## Biaxial strain in the (0001) plane required for a target mean nearest-neighbour distance in LaYAl2O6 (R32)

The target is a mean nearest-neighbour distance of 1.9753 Å for LaYAl2O6 (R32), within 0.0020 Å, and the setting to be found is the biaxial strain in the (0001) plane. All runs use PET-MAD-S 1.6 in UPET 0.3.1. Calculations can be run only at the following settings: -2, -1, 0, +1 and +2 %.

The first run, at +2 %, gives 2.0115 Å. So far the result is too high. It is known that stretching a crystal usually moves its atoms apart, and this points to 0 % as the next setting. That run gives 1.9877 Å. Drawing a straight line through the last two results gives about −1.0 % for the target. The closest setting that can be run is −1 %. It gives 1.9761 Å. The value falls within the tolerance of the target, which completes the search in three runs.